## Finding the strain along [110] under uniaxial stress that gives C (diamond) a chosen band gap

The aim is to find the strain along [110] under uniaxial stress at which C (diamond) has a band gap of 3.948 eV, within 0.010 eV. The runs use LDA in GPAW 26.7.0. Runs can be made at -2.4, -1.6, -0.8 and 0 % only.

A first calculation at 0 % yields 4.172 eV. A result that is too high at an extreme setting leaves settings on one side only. The search therefore continued with -0.8 %. This run gave 4.102 eV. A linear estimate from the last two runs puts the target near -2.56 %. The closest setting is -2.4 %, which gives 3.945 eV. This is close enough to the target. The search took three runs in all.

Each run described above is listed below. The rows follow the order of the runs.

| strain (%) | band gap (eV) |
|---|---|
| 0 | 4.172 |
| -0.8 | 4.102 |
| -2.4 | 3.945 |